## Volume per atom of AlGa2As3 (Cm) as a function of strain along [100] under uniaxial stress

At which strain along [100] under uniaxial stress does the volume per atom of AlGa2As3 (Cm) reach 23.732 Å³, within 0.010 Å³? PBE calculations in GPAW 26.7.0 are used to find out. No settings other than -1.5, -1, -0.5 and 0 % can be run.

At 0 %, the first calculation yields 23.853 Å³. The value so far is too high. Since stretching a crystal usually gives it more volume, the next run uses −0.5 %, which gives 23.789 Å³. A straight line through the last two runs reaches the target at about −0.95 %. The nearest available setting is −1 %, which gives 23.726 Å³. This is within the tolerance, so the search ends after three runs.